# Target gap between filled and empty levels among nitrogen-doped crystals

Task: find which of 11 nitrogen-doped crystals has a gap between filled and empty levels of 0.817 eV within 0.040 eV, calculating the gap between filled and empty levels with PBEsol in VASP 6.6.1 for one candidate at a time. Earlier calculations give the change in volume per atom of each candidate:

```
candidate   crystal structure                     defect  change in volume (%)
Al3GaO6                    R3  N-doped, cell of 40 atoms                   0.6
MgSiO3                   C2/m  N-doped, cell of 30 atoms                   0.7
ZnHgSeS                  P3m1  N-doped, cell of 36 atoms                  -3.8
GeSiC2                  P-4m2  N-doped, cell of 32 atoms                  -0.6
SrBi2O6                 P-31m  N-doped, cell of 27 atoms                   0.7
CeO2                 fluorite  N-doped, cell of 24 atoms                   0.4
TiSiC2                   P3m1  N-doped, cell of 48 atoms                  -0.4
Ba3ZrSn2O9             P4/mmm  N-doped, cell of 30 atoms                   0.7
HfSnO4                   Cmmm  N-doped, cell of 24 atoms                   1.1
Al4Bi2O9                 Pbam  N-doped, cell of 30 atoms                   0.2
Rb3NbO8                 I-42m  N-doped, cell of 24 atoms                   1.1
```

The choice is guided by earlier results for nitrogen-doped crystals: a larger change in volume per atom mostly means a larger gap between filled and empty levels.

N-doped Al4Bi2O9 comes first and yields 0.304 eV. Below the target, so a larger change in volume per atom is needed: N-doped HfSnO4, at 1.1 %, gives 0.809 eV. The result meets 0.817 eV within the tolerance, and this crystal is the one looked for.